# Finding the pressure at which Si3SnO8 (C2/m) reaches a given band gap

In this exercise we look for the pressure at which Si3SnO8 (C2/m) has a band gap of 3.49 eV, within 0.02 eV. The calculations are done with PBEsol in GPAW. Only the settings 0, 3, 6 and 9 GPa are open to calculation, so the search proceeds over this list alone.

We begin at 6 GPa and obtain 3.61 eV. We are above the target and do not yet know the direction to move in, so we calculate at 3 GPa as well and get 3.48 eV. That is close enough to 3.49 eV to meet the tolerance, and the search is therefore finished. An interpolation between the runs places the exact value of 3.49 eV at about 3.23 GPa.